**How the mean nearest-neighbour distance of Li4NbO4 (I4/m) depends on strain along [100] under uniaxial stress: status of the search**

The aim of this search is the strain along [100] under uniaxial stress that brings the mean nearest-neighbour distance of Li4NbO4 (I4/m) to 1.9293 Å within 0.0005 Å. All runs use PBEsol in VASP. My runs are restricted to -3, -1.5, 0, +1.5 and +3 %.

At 0 % I get 1.9247 Å. The value so far was too low. Since stretching a crystal usually moves its atoms apart, I moved to +1.5 %, on the side this points to, and obtained 1.9283 Å. The last step went the right way but not far enough, so I moved on to +3 %, which gives 1.9295 Å. Since this is within the tolerance, no further runs were needed.